# Crystals that contain magnesium: search by band gap

The task is to find, among 9 crystals that contain magnesium, one with a band gap within 0.10 eV of 1.06 eV. Each candidate requires a separate PBEsol calculation in ABINIT 10.8.3. The table lists the mean nearest-neighbour distance of each candidate as obtained in earlier calculations.

| candidate | mean nearest-neighbour distance (Å) |
|---|---|
| CaMg2N2 (P-3m1) | 2.21 |
| CaMg2Sb2 (P-3m1) | 2.92 |
| NaMgF3 (Cmcm) | 2.06 |
| Cs2MgH2F2 (I4/mmm) | 2.29 |
| Li7Mg (P-6m2) | 3.03 |
| Mg2HfTiO6 (I4/m) | 2.00 |
| MgZn3Se4 (Cm) | 2.45 |
| Mg4AgAu3Sb4 (P-43m) | 2.78 |
| Mg3AsP (P-3m1) | 2.62 |

For crystals that contain magnesium, earlier results indicate that the band gap is mostly smaller where the mean nearest-neighbour distance is larger. The search uses this as a guide.

1. The first candidate is CaMg2N2, with a band gap of 2.13 eV.
2. Too high. Next: Cs2MgH2F2, with a larger mean nearest-neighbour distance (2.29 Å). Result: 3.64 eV.
3. The result for Cs2MgH2F2 runs counter to the expected trend and moves away from the target, which shows that more than the mean nearest-neighbour distance is involved. Further candidates are calculated. Since the value lies above the target, Mg4AgAu3Sb4 is chosen for its larger mean nearest-neighbour distance of 2.78 Å. It yields 0.00 eV.
4. A linear estimate gives about 2.64 Å for the mean nearest-neighbour distance required. Among the candidates not yet calculated, Mg3AsP is closest at 2.62 Å. Its result is 1.02 eV.

This is the crystal sought. The search is complete after four runs.